Lattice parameter a of AlAs (zinc blende) as a function of share of As replaced by Sb

Calculations in Quantum ESPRESSO with LDA are used here. They should find the share of As replaced by Sb at which AlAs (zinc blende) reaches a lattice parameter a of 5.76 Å, within 0.02 Å. For this search, the available settings are 0, 25, 50, 75 and 100 %. Values in between cannot be calculated.

The first run, at 100 %, gives 6.10 Å. At the end of the range, the first run gave a value that is too high. That leaves settings on one side only. Next is 75 %, which gives 5.99 Å.

Draw a straight line through the last two results. It hits the target at about 23 %. We run the nearest setting, 25 %, and get 5.75 Å. The result matches 5.76 Å within the tolerance. We stop here.